Task: find which of 10 films with (110) faces has an electron affinity of 5.36 eV, within 0.10 eV. The electron affinity is calculated for one candidate at a time with PBEsol in VASP 6.6.1.

Earlier calculations give the following values of band gap for the candidates.

| candidate | crystal structure | film | band gap (eV) |
|---|---|---|---|
| In2O3(110) | C2/m | 9.5 Å | 0.935 |
| Hg5Se2S3(110) | – | 10 Å, Se at the surface | 0.408 |
| MgWO4(110) | I4_1/amd | 7.1 Å | 3.814 |
| PtSnS4(110) | Imma | 5.1 Å | 0.328 |
| Li3ICl2(110) | I4/mmm | 8.2 Å | 4.899 |
| Li2SiO3(110) | Cmc2_1 | 14.0 Å | 4.393 |
| CdTe(110) | zinc blende | 9.2 Å | 1.448 |
| Cd2As2SeO6(110) | – | 11 Å, Se at the surface | 1.622 |
| Hg2SeS(110) | – | 9 Å, S at the surface | 0.555 |
| SiGe2Sn(110) | I-42d | 6.2 Å, H-capped | 1.257 |

The choice of candidates follows a trend seen earlier for films with (110) faces. Where the band gap is larger, the electron affinity is mostly smaller.

The first candidate is SiGe2Sn(110). Its electron affinity comes out as 3.40 eV. The result is too low. PtSnS4(110), with a smaller band gap (0.328 eV), follows and gives 5.32 eV. The search ends here with this crystal. Total: two runs.